This section describes a search for the thickness of a film with (11-20) faces that brings the electron affinity of CaClF (P6_3/mmc) to 1.30 eV, with a tolerance of 0.02 eV. All runs use HSE06@PBE in GPAW. These calculations were performed on structures that had already been relaxed at the r2SCAN level. The available settings are limited to 3.9, 5.9, 7.9 and 9.8 Å, and no runs are possible at other values.

Starting at 9.8 Å, the first result is 1.21 eV. The first run was made at the extreme setting of the range, and the value obtained there was too low. Only settings on one side remain, so 7.9 Å is run next. It gives 1.31 eV. The target is thereby met within the tolerance, so no further runs are made.